# Search over thickness of a film with (100) faces for a target minimum direct gap of CdHgS2 (Pna2_1)

The question addressed is at which thickness of a film with (100) faces the minimum direct gap of CdHgS2 (Pna2_1) reaches 2.029 eV, within 0.030 eV. This is answered by HSE06 calculations in the unnamed plane-wave code. The choice of setting is confined to 3.6, 7.2, 10.8 and 14.3 Å, as runs cannot be performed anywhere else.

A first run was made at 10.8 Å, giving 1.813 eV. The result is too low. Since one run does not show which way to go, a second run was made at 14.3 Å, giving 1.674 eV.

Since the last step moved away from the target, a run on the other side, at 3.6 Å, was made and gave 2.292 eV. Since the target falls between the values at 3.6 Å and 10.8 Å, a run at 7.2 Å, between the two, was made and gave 2.012 eV. This agrees with the target of 2.029 eV within the tolerance. The search is therefore completed, after four runs.